Here the search runs over crystals, not settings: 10 crystals that contain aluminium, each calculated in turn with PBE in VASP 6.6.1, until one has a formation energy of −1.45 eV/atom within 0.06 eV/atom.

From earlier calculations we already know the mean nearest-neighbour distance for each candidate:

| candidate | mean nearest-neighbour distance (Å) |
|---|---|
| Ti2TaAlRu4 (P4/mmm) | 2.6723 |
| Al5CuW2 (P4/mmm) | 2.6770 |
| Ti4AlN3 (P6_3/mmc) | 2.1864 |
| AlIn2N3 (P6_3mc) | 2.0349 |
| YAl4N5 (I4/m) | 1.9882 |
| Zn6AlBi (R-3m) | 2.6848 |
| Sc5Al3N8 (Pm) | 2.1381 |
| Sc2AlAg (F-43m) | 2.9554 |
| Al3InAsPN2 (Pm) | 2.0603 |
| Al3BiO6 (Cm) | 1.8782 |

For crystals that contain aluminium, earlier results suggest that the formation energy is mostly higher when the mean nearest-neighbour distance is larger. We let this guide the search.

First comes Sc5Al3N8: −1.57 eV/atom.

The result is below the target, so we move to a larger mean nearest-neighbour distance. The crystal Ti4AlN3, at 2.1864 Å, gives −1.48 eV/atom.

This crystal meets the target within the tolerance, and the search ends after two runs.